## Determination of the pressure that gives CdPbSeS (R3m) a specified mean nearest-neighbour distance

Calculations with revPBE+D3(BJ) in Quantum ESPRESSO are used to find the pressure that brings the mean nearest-neighbour distance of CdPbSeS (R3m) to 2.7662 Å within 0.0030 Å. Calculations are available only at the following settings: 0, 1, 2 and 4 GPa.

At 0 GPa, the initial run gives 2.8163 Å. With the result too high, the next setting is chosen on the side indicated by physics: pressure usually brings the atoms closer together. The run at 1 GPa returns 2.8021 Å. A linear estimate from the last two runs places the target near 3.5 GPa. The run is therefore made at 4 GPa, the closest available setting, and gives 2.7652 Å. This is within the tolerance of the target, and the search ends.